### Finding the strain along [100] under uniaxial stress at which CaMgF4 (Cmmm) reaches a given minimum direct gap

At what strain along [100] under uniaxial stress does the minimum direct gap of CaMgF4 (Cmmm) reach 7.16 eV, to within 0.01 eV? We answer this with calculations using TPSS in Quantum ESPRESSO 7.5. The crystal structures used here had been relaxed beforehand with another method, PBE. In this exercise the calculations can be carried out only at the settings 0, +1.2, +2.4 and +3.6 %, so the answer must be chosen from among these values.

At 0 %, the starting point, the result is 7.22 eV. The value from the first run, made at an extreme setting, is too high. Because no setting lies further out on that side, the search must turn toward the others, and the next run, with +1.2 %, gives 7.19 eV. If the last two results are joined by a straight line, the target falls at about +2.4 %. We calculate at +2.4 %, the available setting nearest to it, and get 7.16 eV. This falls within the tolerance, and with it the search ends after three runs in all.